### Finding the biaxial strain in the (001) plane that gives Hf2CdAg (P4mm) a target volume per atom

The task is to find the biaxial strain in the (001) plane that gives Hf2CdAg (P4mm) a volume per atom of 19.74 Å³, to within 0.02 Å³. The runs use PBEsol in SIESTA 5.4.2. Calculations are available only at the following settings: -1.5, 0, +1.5 and +3 %.

At 0 %, the result is 19.91 Å³.

The value so far is too high. Since stretching a crystal usually gives it more volume, the next run moves to -1.5 %, which gives 19.75 Å³.

Here the result meets the tolerance, and the search ends.